The aim is the biaxial strain in the (010) plane at which the band gap of HfSi2GeO8 (Pm) comes to 1.78 eV, within 0.01 eV. The runs use PBEsol in VASP. Calculations are available only at -1.5, 0, +1.5 and +3 %.

The search starts at 0 %, which gives 1.93 eV. One run cannot show the direction for a value above the target. A run at −1.5 % is added and gives 2.06 eV.

The linear estimate from the last two runs is about +1.7 %. The closest setting available is +1.5 %, which gives 1.84 eV. Drawing a straight line through the last two points puts the target near +2.3 %. At +3 %, the nearest available setting, the value is 1.78 eV. The result lies close enough to 1.78 eV, within the tolerance, and the search is complete.